Among 11 crystals that contain nitrogen, we search for a band gap of 1.254 eV, with a tolerance of 0.100 eV. The band gap is calculated for one candidate after another, with PBE+D3(BJ) in Quantum ESPRESSO 7.5. The structures used here come from an earlier relaxation with PBEsol. The mean atomic mass of each candidate is already known. It is listed below.

| candidate | structure | mean atomic mass (u) |
|---|---|---|
| Ba6SbPN2 | P4/mmm | 100 |
| Mg6SbPN2 | P4/mmm | 33 |
| SrC2S2N2 | C2/c | 29 |
| InAlN2 | Pmc2_1 | 42 |
| MgGaInSnN4 | Pm | 48 |
| Ca6SbPN2 | P4/mmm | 42 |
| Sr6SbPN2 | P4/mmm | 71 |
| AlN | P6_3/mmc | 20 |
| Al2GaP2N | Imm2 | 33 |
| In3Au3Bi2N2 | P4mm | 138 |
| B4PN3 | Pmm2 | 15 |

The choice was guided by earlier results for crystals that contain nitrogen. In that group, those with a higher mean atomic mass mostly have a smaller band gap. The first candidate is SrC2S2N2. Its band gap comes out as 3.771 eV. The value is too high, so the next crystal needs a higher mean atomic mass. We try Sr6SbPN2 (71 u) and get 0.338 eV. A linear estimate from the last two results gives a mean atomic mass of about 60 u. MgGaInSnN4 is the closest of the remaining candidates, with 48 u. It gives 0.603 eV. The value is too low, so the next crystal needs a lower mean atomic mass. We try Mg6SbPN2 (33 u) and get 1.194 eV. This result is within the tolerance, so the search is over. This is the crystal we wanted.